This report covers a search among 12 crystals that contain lead for a Debye temperature of 203.2 K within 10.0 K. Each candidate is calculated separately with MACE-MPA-0 in MACE. The candidates and their volumes per atom, as obtained in earlier calculations, are listed here.

```
candidate            structure  volume per atom (Å³)
Pb4TeSeSO                 P2/m                28.307
NbPbO3        cubic perovskite                13.952
Y2SnPbO6                   R-3                15.969
SnPb4Te3S2                R-3m                31.452
Cu4PbP10                   R3m                18.683
Ba2Sn3PbO9              P4/mmm                14.438
GePb4C3                  P-43m                22.111
Si5PbN8                     Pm                11.582
FeRuPb2O6                Fm-3m                12.711
Li4MgRh2Pb                 R3m                16.073
Cs3RbPb4Br12                Pm                40.227
NaPb3               Cu3Au type                29.828
```

In earlier results for crystals that contain lead, volumes per atom and Debye temperatures mostly moved in opposite directions: a larger volume per atom, a lower Debye temperature. This trend guides the selection here.

Run 1: Pb4TeSeSO, 151.7 K. This is too low, so a crystal with a smaller volume per atom is next: GePb4C3, with 22.111 Å³. It gives 203.6 K. This is the crystal that was looked for, and the search ends.